The aim was to find the biaxial strain in its plane that brings the band gap of BiTeI (single layer) to 1.76 eV, within 0.01 eV. I calculated it with r2SCAN in GPAW 26.7.0. Only the settings -0.75, 0, +0.75 and +1.5 % are open to calculation here.

I started at -0.75 %, which gives 1.87 eV. My first run used a setting at one end of the range, and its value came out too high. That leaves only the settings on one side, so I ran +0.75 % next. It gives 1.76 eV. I accepted this value, since it lies within the tolerance, and made no further runs.